The aim is to find, among 11 crystals of space group I4/mmm, one with a density of 4.667 g/cm³, within 0.200 g/cm³. Candidates are calculated one by one with PBE in the unnamed plane-wave code.

For all candidates, the mean atomic mass is known beforehand:

```
candidate  mean atomic mass (u)
Ag3O                       84.9
Pd2Re                     133.0
ScSi2                      33.7
Si4C                       24.9
ZnBe3Te4                   75.4
GaSb2                     104.4
AuAs3                     105.4
Mg3CdSe4                   62.7
Ge2Sn                      88.0
Mg3Cd2Se5                  69.3
TeSe3                      91.1
```

Among crystals of space group I4/mmm, a higher mean atomic mass mostly goes with a higher density, according to earlier results. The search uses this. Run 1 is ZnBe3Te4. Its density is 6.076 g/cm³. This is too high, so the next candidate has a lower mean atomic mass: Mg3CdSe4, with 62.7 u. It gives 4.801 g/cm³. This is the crystal that was looked for, after two runs.